The aim is to find the biaxial strain in the (0001) plane that brings the mean nearest-neighbour distance of Ga4SbAs2P (R3m) to 2.4982 Å, within 0.0005 Å. This is done by a sequence of calculations with GFN1-xTB in tblite. The settings open to calculation are restricted to 0, +1, +2 and +3 %.

The first run, at 0 %, gives 2.4932 Å. Because the current result is too low and stretching a crystal usually moves its atoms apart, the search proceeds to +1 %. The value found there is 2.4971 Å. Although the value moved towards the target, it did not reach it. The setting is therefore taken further, to +3 %, which gives 2.5017 Å. The target lies between the results at +1 % and +3 %, so the next run is made at +2 %, between the two. It gives 2.4995 Å. Neither +1 % nor +2 % gives a result within the tolerance, even though these two neighbouring settings bracket the target of 2.4982 Å. The closer of the two is +1 %, with 2.4971 Å. By linear interpolation, the target would be met at about +1.5 %.